Locating the strain along [010] under uniaxial stress at which W3MoSe6S2 (Pm) attains a given minimum direct gap

We sought the strain along [010] under uniaxial stress at which the minimum direct gap of W3MoSe6S2 (Pm) reaches 1.19 eV to within 0.01 eV, using PBE+D3(BJ) calculations in GPAW. Runs are available at -1.5, 0, +1.5 and +3 % and at no other settings.

We began at -1.5 %, which yielded 1.10 eV. The result at the limiting setting was too low, which left a single direction open for the search. The value obtained with +1.5 % was 1.19 eV. The result is within the tolerance, and no further runs were needed. In total the search took two runs.